### Which strain along [001] under uniaxial stress gives Ir (fcc) the density I want

The question here is which strain along [001] under uniaxial stress gives Ir (fcc) a density of 21.9 g/cm³, within 0.1 g/cm³. I calculated it with PET-MAD-S 1.6 in UPET. I have 0, +1.2, +2.4 and +3.6 % to choose from when setting up runs, and nothing in between.

I began with 0 % and got 22.3 g/cm³. The result so far is too high. Since stretching a crystal usually lowers its density, I moved to +1.2 %, which gives 22.2 g/cm³. I kept going the same way, to +2.4 %, and got 22.1 g/cm³. Still short of the target in the same direction. At +3.6 % the result is 21.9 g/cm³. That is close enough to 21.9 g/cm³, so I ended the search here.

I have put every run from the steps above into the following table, in the order they were made.

```
strain (%),density (g/cm³)
0,22.3
1.2,22.2
2.4,22.1
3.6,21.9
```